For MgTe (wurtzite), the biaxial strain in the (0001) plane was sought at which the density equalled 3.87 g/cm³ to within 0.01 g/cm³. The runs used SevenNet-0+D3(BJ) in SevenNet 0.13.0. Runs were possible only at the following settings: -3.6, -2.4, -1.2 and 0 %.

At 0 %, the first run gave 3.82 g/cm³.

Because stretching a crystal usually lowers its density, a result that was too low indicated which side to search next. The workflow ran −2.4 % and obtained 3.92 g/cm³.

From the last two runs, a linear estimate placed the target near −1.2 %. The nearest available setting, −1.2 %, gave 3.87 g/cm³.

With the result within the tolerance around the target of 3.87 g/cm³, the search was complete after three runs.

The table below lists every run described above, in the order in which it was carried out.

```
strain (%)  density (g/cm³)
0                      3.82
−2.4                   3.92
−1.2                   3.87
```